Among 10 crystals of space group Pm, a band gap of 0.4 eV (tolerance 0.1 eV) is sought. Each candidate is calculated in turn with PBEsol+D3(BJ) using GPAW. The crystal structures had been relaxed beforehand with PBE. The following table gives the known mean atomic mass of every candidate.

| candidate | mean atomic mass (u) |
|---|---|
| MgZnCdHgSe4 | 90 |
| AlGa2BN4 | 29 |
| In4Sb2AsP | 101 |
| Ga4Sb2AsP | 79 |
| GaIn3Sb4 | 113 |
| ZnAl6SiN8 | 23 |
| MgZn7O8 | 38 |
| B4Sb2AsP | 49 |
| Hg4TeSe2S | 140 |
| Al4Sb2AsP | 57 |

The choice follows a trend seen in earlier results for crystals of space group Pm: where the mean atomic mass is higher, the band gap is mostly smaller.

The search starts with In4Sb2AsP, which gives 0.0 eV. This is too low, so the next candidate has a lower mean atomic mass: MgZnCdHgSe4, with 90 u. It gives 0.5 eV. The target value 0.4 eV is met by this crystal, and the search stops.